Finding the biaxial strain in the (11-20) plane that gives Mg2ZnO3 (P-3m1) a desired volume per atom

The question addressed here is at which biaxial strain in the (11-20) plane the volume per atom of Mg2ZnO3 (P-3m1) reaches 9.49 Å³, within 0.01 Å³, and it is answered by rigid-ion Morse calculations in LAMMPS 22 Jul 2025. Calculations are available only at -1, -0.5, 0, +0.5 and +1 %, so the answer can be given only in terms of these settings.

At 0 %, the initial run produces 9.37 Å³. The value obtained so far is too low, and since stretching a crystal usually gives it more volume, the next run was placed at +1 %, which gave 9.49 Å³. This lies within the tolerance of the target, and the search therefore ends here.